This search aims to identify, among 10 crystals that contain selenium, one whose c-axis lattice thermal conductivity at 300 K equals 3.00 W/(m K) within 0.30 W/(m K). The c-axis lattice thermal conductivity at 300 K of each candidate is computed individually with PBEsol in the unnamed code. For each candidate, the transverse speed of sound has already been calculated. The values are as follows.

```
candidate           transverse speed of sound (km/s)
GaCuHg2Se4 (I-4)                                 1.7
InCuSe2 (I-42d)                                  2.0
InCd2AgSe4 (I-42m)                               1.6
Zn6Te3Se2S (P3m1)                                2.2
MgCd3Te2Se2 (P3m1)                               1.6
GaCd2AgSe4 (I-42m)                               1.7
Hg5Te4Se (R3m)                                   1.3
Zn3BeSeS3 (R3m)                                  3.0
TlCd2AgSe4 (I-42m)                               1.5
Zn5Te2Se3 (R3m)                                  2.2
```

Earlier results show a trend for crystals that contain selenium: those with a higher transverse speed of sound mostly have a higher c-axis lattice thermal conductivity at 300 K. Candidates are chosen with this in mind.

The first crystal taken up is Zn6Te3Se2S, and its c-axis lattice thermal conductivity at 300 K is found to be 5.58 W/(m K). To bring the result down, a candidate with a lower transverse speed of sound is needed. The next calculation is for InCuSe2, with a transverse speed of sound of 2.0 km/s, and gives 7.95 W/(m K). With InCuSe2, the search moved away from the target rather than toward it, in contradiction to the rule of thumb. Evidently more than the transverse speed of sound is involved. The search is carried on from here. Since the value exceeds the target, the next candidate should have a lower transverse speed of sound. The calculation for TlCd2AgSe4, whose transverse speed of sound is 1.5 km/s, gives 2.89 W/(m K). With this result inside the tolerance, the search identifies this crystal as the one sought.